## Tuning the elastic constant C44 of FeS2 (Pa-3) by pressure

Using PBEsol in VASP 6.6.1, we search for the pressure at which FeS2 (Pa-3) has an elastic constant C44 of 137.96 GPa, to within 1.00 GPa. Calculations are available only at 0, 5, 10, 15 and 20 GPa.

A first run at 0 GPa returns 124.11 GPa. At the extreme setting the first result was too low, which leaves settings on one side only. The next run, at 5 GPa, gave 131.73 GPa. The linear estimate from the last two runs places the target near 9.1 GPa. We run at 10 GPa, the closest available setting, and obtain 138.54 GPa. This result lies within the tolerance, which ends the search after three runs.